## Search among crystals of the CsCl type by transverse speed of sound

Which of 8 crystals of the CsCl type has a transverse speed of sound of 1.72 km/s, within 0.05 km/s? The transverse speed of sound is calculated for one candidate at a time with PBEsol in the unnamed plane-wave code. The table below lists the mean nearest-neighbour distance of each candidate, taken from earlier calculations.

```
candidate,mean nearest-neighbour distance (Å)
GdCu,2.98
TiOs,2.65
MgAg,2.84
GaRu,2.59
ZrOs,2.81
HfOs,2.79
LuAu,3.01
LaMg,3.38
```

Since earlier results for crystals of the CsCl type show a lower transverse speed of sound mostly where the mean nearest-neighbour distance is larger, the candidates are chosen with this in mind.

The search begins with HfOs, which gives 2.61 km/s. For LuAu, chosen for its larger mean nearest-neighbour distance of 3.01 Å after a result that was too high, the calculation gives 1.69 km/s. With this crystal found, the search is complete after two runs.